The aim is to find the share of Co replaced by Ni at which the volume per atom of Al3Co2 (P-3m1) comes to 13.712 Å³, within 0.006 Å³. Calculations with PET-OMat-S in UPET are used for this. Calculations are possible at 0, 33.3, 50, 83.3 and 100 % and at no other settings.

Starting at 100 %, the result is 13.803 Å³. The first value, obtained at the extreme setting, exceeds the target. Only one side is left open, and the next run, with 83.3 %, gives 13.787 Å³.

The last two runs, joined by a straight line, point to about 5 %. At 0 %, the nearest setting available, the result is 13.664 Å³. A straight line through the last two runs reaches the target at about 33 %. The nearest setting available is 33.3 %, which gives 13.709 Å³. The target is 13.712 Å³, and this result falls within the tolerance. The search ends after four runs.